For WO3 (P4/ncc), which thickness of a film with (100) faces gives a mean nearest-neighbour distance of 1.753 Å, within 0.002 Å? I find out by running r2SCAN+rVV10 calculations in the unnamed code. For this exercise, runs are possible at 5.2, 7.9, 10.5 and 13.1 Å only.

I start at 10.5 Å and get 1.777 Å. Too high, but from one point I do not know which way to move. A second run at 5.2 Å gives 1.754 Å. This is within the tolerance of the target, so I stop here after two runs.